The question is: what pressure brings the lattice parameter b of H2C7S6 (P-1) to 6.165 Å, to within 0.020 Å? The calculations use r2SCAN+D3(BJ) in the unnamed plane-wave code. Only the following settings can be used in a run: 0, 2, 4 and 6 GPa.

The first setting tried is 0 GPa, which gives 6.386 Å.

At this point the result is too high. It is known that pressure usually shortens the lattice parameters. Applying this, the next setting is 2 GPa, and the run gives 6.164 Å.

The value is close enough to the target of 6.165 Å, so no further run is needed.

Exactly 6.165 Å would lie at about 1.99 GPa, by interpolation between the runs.